This protocol describes a search for the pressure at which the product of resistivity and mean free path of Cu (fcc) equals 6.26 ×10⁻¹⁶ Ω m² within 0.02 ×10⁻¹⁶ Ω m². All runs use PBEsol in FLEUR MaX-R8.1. Keep in mind that calculations are possible at 0, 4, 8, 12 and 16 GPa and at no other settings.

At 16 GPa, the first calculation gives 6.19 ×10⁻¹⁶ Ω m². The first run used a setting at one end of the available range, and its result came out too low. Only settings on one side are left to try, so the next run uses 8 GPa. It gives 6.34 ×10⁻¹⁶ Ω m². A straight line through the two latest points gives about 12.3 GPa. We run the nearest available setting, 12 GPa, and get 6.26 ×10⁻¹⁶ Ω m². That is close enough to the target, and no further run is needed.